To find which of 13 crystals of four elements reaches a formation energy of -1.8414 eV/atom within 0.1000 eV/atom, the candidates are calculated one after another with MACE at the MACE-MPA-0 level. The table below lists the volume per atom of each candidate, taken from earlier calculations.

| candidate | structure | volume per atom (Å³) |
|---|---|---|
| Lu2YAlO6 | I4/m | 12.13 |
| SrSc2ZrO6 | Pmc2_1 | 12.59 |
| Y2ScInN4 | I-4m2 | 13.51 |
| Zr2SnPbO6 | P4/mmm | 14.78 |
| AlGaTlP3 | P3m1 | 22.90 |
| Sc2ZrAs2S2 | Pmmm | 21.38 |
| GaB3Sb3P | R3m | 18.73 |
| NbGeAsO6 | P312 | 13.04 |
| NaLi6BiO6 | R-3m | 11.07 |
| Na2LiNbO4 | P-6m2 | 12.86 |
| GaInCuO4 | R3m | 12.04 |
| TiAg2PbO4 | I-4m2 | 14.31 |
| YAlFe3Si | P6_3/mmc | 14.69 |

Among crystals of four elements, earlier results indicate that a larger volume per atom mostly goes together with a higher formation energy, which served as a guide in selecting the next candidate. The first calculation, for GaB3Sb3P, returns 0.2210 eV/atom. As the result exceeds the target, the search turns to a crystal with a smaller volume per atom, namely GaInCuO4 (12.04 Å³), and obtains -1.4752 eV/atom. The value lies above the target, which points to a candidate whose volume per atom is smaller. For NaLi6BiO6, with 11.07 Å³, the result is -1.7677 eV/atom. This value matches the target of -1.8414 eV/atom within the tolerance, so this crystal is the one sought.